This report covers a search for the strain along [110] under uniaxial stress that gives AlInCu2Te4 (I-4) a transverse strain of −0.778 % within 0.080 %, based on PET-OMAD-S calculations in UPET. Runs can only be made at the following settings: -2.4, -1.2, +1.2 and +2.4 %.

At −1.2 %, the first calculation yields 0.385 %. The result so far is too high, and a crystal that is stretched in one direction usually shrinks across it. On that basis the search continues with +1.2 %, which returns −0.370 %. A straight line through the two latest points meets the target near +2.5 %, so +2.4 % is chosen. Result: −0.753 %. This agrees with the target within tolerance, which ends the search.